Using PBEsol in VASP 6.6.1, the transverse strain of NbSiC2 (P3m1) is calculated at several values of the strain along [11-20] under uniaxial stress until it comes to -0.53 %, within 0.05 %. Possible runs are restricted to the settings -2, -1, +1 and +2 %.

We start at +1 % and obtain -0.25 %. The value so far is too high. Since a crystal that is stretched in one direction usually shrinks across it, the next setting should lie on the side that corrects this, so the next run uses +2 %. It gives -0.50 %. With this, the target -0.53 % is met within the tolerance. The search is complete.